The search covers 10 films that contain lanthanum, looking for an ionisation energy of 4.58 eV within 0.08 eV. I calculated the ionisation energy for one candidate at a time, with PBE in Quantum ESPRESSO. We already have the band gap of each candidate from previous calculations. They are:

| candidate | crystal structure | film | band gap (eV) |
|---|---|---|---|
| La2SO2(11-20) | P-3m1 | 10.2 Å | 2.4 |
| La2Se2S(11-20) | P-6m2 | 4.6 Å | 1.1 |
| LaI3(10-11) | P6_3/m | 8.0 Å | 2.3 |
| La2AgIrSb2(11-20) | R3m | 4.7 Å | 0.6 |
| LaScAl2O6(100) | Imm2 | 8.0 Å | 3.0 |
| La2MgTiO6(010) | P2_1/c | 11.3 Å | 2.9 |
| LaLuO3(001) | Pnma | 11.6 Å | 3.1 |
| LaGaO3(11-20) | R-3c | 8.4 Å | 2.6 |
| LaVO4(100) | I4_1/amd | 11.3 Å | 2.9 |
| La3LuO6(11-20) | P3m1 | 7.7 Å | 2.8 |

Among films that contain lanthanum, a larger band gap has mostly gone with a higher ionisation energy in earlier results. I used that to guide the choice.

Starting with La2MgTiO6(010), the calculated ionisation energy is 5.68 eV. The result is above the target. I therefore moved to a crystal with a smaller band gap, namely LaI3(10-11) (2.3 eV), which gives 5.61 eV. This is more than the target, which points toward a smaller band gap. La2Se2S(11-20), with 1.1 eV, gives 4.62 eV. That is close enough to 4.58 eV, so the search stops with this crystal.